The aim was to find which of 9 crystals of space group C2 had a band gap of 1.41 eV, within 0.10 eV. The band gap was calculated for one candidate at a time with PBE+D3 in CP2K. The structures used here had first been relaxed with PBEsol.

The following table lists the mean atomic mass of each candidate, which was known before any calculation.

| candidate | mean atomic mass (u) |
|---|---|
| CdAu3P6 | 88.9 |
| Al3InHg2Se8 | 87.8 |
| MgZn4CdO6 | 41.2 |
| MgZn4CdSe6 | 72.7 |
| MgZn4CdS6 | 49.2 |
| Si2GeO6 | 25.0 |
| Si3Ge3N8 | 29.6 |
| MgZn4CdTe6 | 97.0 |
| In4CuAuSn4 | 119.5 |

In earlier results for crystals of space group C2, those with a higher mean atomic mass mostly had a smaller band gap, and this trend guided the search. First, MgZn4CdTe6 was calculated, giving 1.30 eV. Since the value was too low, CdAu3P6 was calculated next, as its mean atomic mass of 88.9 u was lower. The result was 0.00 eV. CdAu3P6 did not follow the rule of thumb, and its result lay further from the target. The mean atomic mass was thus not all that counted, and the search went on. Being too low, this pointed to a crystal with a lower mean atomic mass. The choice was MgZn4CdS6, with 49.2 u, and it gave 2.10 eV. The straight line through the two latest results met the target at a mean atomic mass of about 62.2 u, and MgZn4CdSe6, at 72.7 u, was the nearest candidate left. It gave 1.32 eV. This crystal met the target of 1.41 eV and was therefore the one sought.